Finding the biaxial strain in the (010) plane that gives TaCo3Ir3Mo (Amm2) a chosen density

The task is to find the biaxial strain in the (010) plane at which TaCo3Ir3Mo (Amm2) has a density of 16.62 g/cm³, within 0.03 g/cm³, using PBEsol in VASP. The choice is limited to -1.5, -0.75, 0, +0.75 and +1.5 %, since runs are possible only there.

The first run, at +1.5 %, gives 16.02 g/cm³. +0.75 % comes next and gives 16.18 g/cm³. It was chosen because the value so far is too low and stretching a crystal usually lowers its density. The last two runs, joined by a straight line, point to about −1.31 %. At −1.5 %, the nearest available setting, the value is 16.64 g/cm³. That is close enough to 16.62 g/cm³. The search needed three runs in all.

The complete set of runs, in chronological order, is given in the table.

\begin{tabular}{lr}
\hline
strain (\%) & density (g/cm³) \\
\hline
1.5 & 16.02 \\
0.75 & 16.18 \\
-1.5 & 16.64 \\
\hline
\end{tabular}